Which of 15 crystals that contain tungsten has a density of 7.0 g/cm³, to within 0.1 g/cm³? The density is obtained candidate by candidate from PBE+D3(BJ) calculations in VASP. The following table gives the known mean atomic mass of every candidate.

\begin{tabular}{lr}
\hline
candidate & mean atomic mass (u) \\
\hline
WMo2Se2S4 (Cm) & 74 \\
W2Mo2Se7S (Pm) & 95 \\
WPBr (R3m) & 98 \\
W3MoSe4S4 (Pmm2) & 91 \\
WMo3Se8 (P-6m2) & 92 \\
WMo2S6 (P3m1) & 63 \\
NbReW2Se8 (P3m1) & 107 \\
Ta2W2TeSe7 (Pm) & 117 \\
W2SeS3 (Pmc2\_1) & 90 \\
NbWMo2S8 (Imm2) & 60 \\
WSe2 (Pmn2\_1) & 114 \\
W3MoSe2S6 (Imm2) & 83 \\
NbReWMoS8 (Pmm2) & 68 \\
HfW2S6 (P3m1) & 82 \\
TiWMoS6 (Cm) & 58 \\
\hline
\end{tabular}

Earlier calculations on crystals that contain tungsten indicate that mean atomic mass and density mostly rise together: a higher mean atomic mass usually accompanies a higher density. The candidates are chosen accordingly.

W3MoSe2S6 is taken first and gives 7.7 g/cm³.

As the result exceeds the target, the next candidate has a lower mean atomic mass. This is NbReWMoS8, at 68 u, which gives 6.6 g/cm³.

A linear estimate from the last two results puts the target near a mean atomic mass of 73 u. The nearest remaining candidate is WMo2Se2S4, at 74 u, which yields 6.7 g/cm³.

As the result falls short of the target, the next candidate has a higher mean atomic mass. This is HfW2S6, at 82 u, which gives 7.4 g/cm³.

The search ended without a match. The results so far and the rule that guided the search place the wanted crystal at a mean atomic mass between 74 u and 82 u, but none of the untried candidates lies in that range. The closest result was that of WMo2Se2S4, at 6.7 g/cm³.